# Looking for a target minimum direct gap among crystals that contain sulfur

Which of these 17 crystals that contain sulfur reaches a minimum direct gap of 2.47 eV (within 0.09 eV)? We check one candidate after another with RPBE calculations in VASP. We relaxed the structures with PBEsol first and then ran the calculations on them. We already have the mean atomic mass for each candidate, so we list it here:

| candidate | structure | mean atomic mass (u) |
|---|---|---|
| ZrHfS4 | P-4m2 | 66.3 |
| Ca6SeSO4 | P-3m1 | 34.6 |
| Cs2PbS3 | Cmcm | 94.9 |
| In2Ag2GeS6 | Cc | 64.6 |
| Pb5Se4S | I4/mmm | 138.4 |
| CdHgS2 | Pmn2_1 | 94.3 |
| ZrS2 | Pca2_1 | 51.8 |
| ScAgS2 | R3m | 54.2 |
| GeS2 | I-42d | 45.6 |
| Na2SO4 | Fddd | 20.3 |
| Zn2SeS | R3m | 60.4 |
| BaSeS3 | P2_1/m | 62.5 |
| In2S3 | R-3c | 65.2 |
| Sn4SeS7 | R3m | 64.9 |
| NaLiS2 | P6_3/mmc | 23.5 |
| SiSnS4 | C2 | 45.8 |
| ZnS | P6_3mc | 48.7 |

For crystals that contain sulfur, earlier results suggest that the mean atomic mass and the minimum direct gap tend to move in opposite directions: a higher mean atomic mass mostly means a smaller minimum direct gap. That guides which candidate to try.

Starting with CdHgS2, we get 0.48 eV.

That is too low. The next candidate, ZnS, has a lower mean atomic mass (48.7 u) and gives 2.41 eV.

The result falls inside the tolerance, so this crystal is the one we were after.